For InSb (P4/mmm), the pressure is varied until the maximum zone-centre phonon frequency without LO shift comes to 147.70 cm⁻¹, within 0.40 cm⁻¹. The calculations use PBEsol in VASP 6.6.1. No settings other than 0, 0.5, 1 and 1.5 GPa can be run.

A first calculation at 0 GPa yields 144.46 cm⁻¹. Because the first run sat at the edge of the range and its value was too low, the search can only move in one direction. 1 GPa is next and yields 150.46 cm⁻¹. A linear estimate from the last two runs puts the target near 0.54 GPa. The next run is at 0.5 GPa, the closest setting available, and gives 147.69 cm⁻¹. This matches the target within tolerance. Three runs in total.